# Screening crystals of space group R3 for a chosen Debye temperature

Among 16 crystals of space group R3, I want the one whose Debye temperature comes to 212.1 K within 10.0 K. The Debye temperature is calculated with MACE-MPA-0 in MACE, candidate by candidate. The candidates with their known mean atomic mass:

```
candidate    mean atomic mass (u)
LaRu2BiO6                   64.60
Y3Sc2In3O12                 44.65
ScInBi2O6                   67.37
ZnPbBi2O6                   78.65
Mg2SiGeO6                   24.53
RbNiP3O9                    27.22
Al4Ni3Pt                    59.89
Ni4Si3Ge                    48.96
GaIn6As7                    91.65
PdPt3Bi7Sb                 189.69
Cu2GeSnO6                   41.44
KNaSb2O6                    40.16
HfNiBi2O6                   75.11
Sc2TiBiO6                   44.28
AlIn3O6                     46.74
Sc3BiO6                     43.98
```

My choice follows earlier results for crystals of space group R3, in which a higher mean atomic mass mostly came with a lower Debye temperature.

I start with Sc3BiO6: 478.5 K. That is above the target. I move to a higher mean atomic mass and take GaIn6As7 (91.65 u), which gives 220.5 K. It matches 212.1 K within the tolerance, so this is the crystal I wanted.